# Screening films with (10-10) faces by surface energy

Among 9 films with (10-10) faces, one with a surface energy of 1.364 J/m² (tolerance 0.080 J/m²) is sought. Each candidate is calculated separately, PBE in GPAW. Earlier calculations give the mean nearest-neighbour distance of each candidate:

| candidate | crystal structure | film | mean nearest-neighbour distance (Å) |
|---|---|---|---|
| BP(10-10) | wurtzite | 13.8 Å | 1.9313 |
| FeGe(10-10) | P6/mmm | 15.8 Å | 2.4511 |
| ZrTaB2(10-10) | R-3m | 3.9 Å | 2.1812 |
| Hf3As2S3(10-10) | P-62m | 6.2 Å | 2.4499 |
| Al(10-10) | hcp | 7.4 Å | 2.8476 |
| SiC(10-10) | NiAs type | 10.0 Å | 2.0048 |
| WSiC2(10-10) | P6_3mc | 5.4 Å | 1.8652 |
| NiPdBi2(10-10) | P-3m1 | 3.7 Å | 2.6951 |
| CuSn(10-10) | NiAs type | 7.3 Å | 2.5815 |

Among films with (10-10) faces, a larger mean nearest-neighbour distance has mostly gone with a lower surface energy in earlier results. The search uses this to pick candidates.

Starting with SiC(10-10): 2.986 J/m².

The result is too high. Moving to a larger mean nearest-neighbour distance, CuSn(10-10) at 2.5815 Å gives 0.768 J/m².

A linear estimate puts the target at a mean nearest-neighbour distance of about 2.4265 Å. Hf3As2S3(10-10) comes nearest with 2.4499 Å and yields 1.525 J/m².

From the last two results on a straight line, the target lies at about 2.4779 Å in mean nearest-neighbour distance. The run on FeGe(10-10) (2.4511 Å) gives 1.327 J/m².

FeGe(10-10) meets the target with 1.327 J/m².